We want the strain along [11-20] under uniaxial stress at which MgTl3 (P6_3/mmc) has a uniaxial stress of 0.25 GPa, give or take 0.03 GPa. To find it we run PET-OMAD-S calculations with UPET 0.3.1. We're limited here, because the only settings available for a run are -3, -1.5, +1.5 and +3 %.

First we try -1.5 %. That gives -0.30 GPa. What we have so far is too low. Physics helps here: more stretching needs more tensile stress. Following that, the next setting is +1.5 %, and it gives 0.24 GPa. That is close enough, and with two runs made the search is finished.